# Finding the biaxial strain in the (100) plane that gives AlGaO3 (Cm) a target mean nearest-neighbour distance

The aim was a mean nearest-neighbour distance of 1.8232 Å for AlGaO3 (Cm), to within 0.0006 Å, by adjusting the biaxial strain in the (100) plane. The calculations used PBEsol in VASP. No settings other than -2.4, -1.6, -0.8 and 0 % can be used for the runs.

At 0 %, the calculation gives 1.8273 Å. At this point the result is too high. It is known that stretching a crystal usually moves its atoms apart, so the search moves to -1.6 %. This gives 1.8199 Å. A straight line through the last two runs reaches the target at about -0.89 %. The nearest available setting is -0.8 %, which gave 1.8235 Å. The result is within the tolerance, which ends the search after three runs.